Calculations with PBE+D3(BJ) in the unnamed plane-wave code were run on one candidate at a time to find which of 12 crystals of space group P3m1 had a maximum zone-centre phonon frequency without LO shift of 437.0 cm⁻¹, within 7.0 cm⁻¹. The following values of mean nearest-neighbour distance, one per candidate, came from earlier calculations.

```
candidate    mean nearest-neighbour distance (Å)
LiPO2                                      1.812
CdPbI4                                     3.121
AgSbCl4                                    2.628
Al4Te2SeS                                  2.517
PtSnSeS3                                   2.512
W2Mo2Se5S3                                 2.478
Al2Ga2Se3S                                 2.425
W3MoSeS7                                   2.417
HfSnSe2S2                                  2.610
Al8Te2Se3S3                                2.455
Ga3InTeSe3                                 2.542
WMoTe2S2                                   2.519
```

In earlier results for crystals of space group P3m1, a lower maximum zone-centre phonon frequency without LO shift was mostly found where the mean nearest-neighbour distance was larger. This trend guided the search.

Starting with WMoTe2S2, the result was 414.2 cm⁻¹.

Being too low, the value called for a crystal with a smaller mean nearest-neighbour distance. W2Mo2Se5S3, at 2.478 Å, was chosen and gave 435.5 cm⁻¹.

Its result lay close enough to the target of 437.0 cm⁻¹, so this was the crystal that was looked for.